**Determination of the biaxial strain in the (11-20) plane at which Co3Ni2Si10 (R-3m) attains a specified density**

A value of the biaxial strain in the (11-20) plane is sought for which Co3Ni2Si10 (R-3m) has a density of 5.002 g/cm³, within 0.007 g/cm³. The density is calculated with PBE using VASP 6.6.1. No settings other than -2.4, -1.6, -0.8 and 0 % are available for runs.

The search is begun at 0 %, where 4.908 g/cm³ is found. So far the value is too low. It is known that stretching a crystal usually lowers its density, and the search is therefore moved to -1.6 %, where 5.006 g/cm³ results. Agreement with the target within the tolerance is reached, and the search is closed, two runs having been made.